For SiC (zinc blende), the strain along [111] under uniaxial stress is sought at which the minimum optical phonon frequency comes to 729 cm⁻¹ (within 3 cm⁻¹). The runs use PBE in Quantum ESPRESSO. Only the settings -3, -1.5, +1.5 and +3 % are available for runs.

First run: -1.5 %, giving 781 cm⁻¹.

The value is above the target, but one run cannot show the direction. At -3 % the result is 785 cm⁻¹.

The change moved away from the target, so the next run is on the other side, at +1.5 %. It gives 752 cm⁻¹.

Drawing a straight line through the last two results puts the target near +4.6 %. The run at +3 %, the nearest setting, gives 727 cm⁻¹.

That is within the tolerance. The search stops here, after four runs.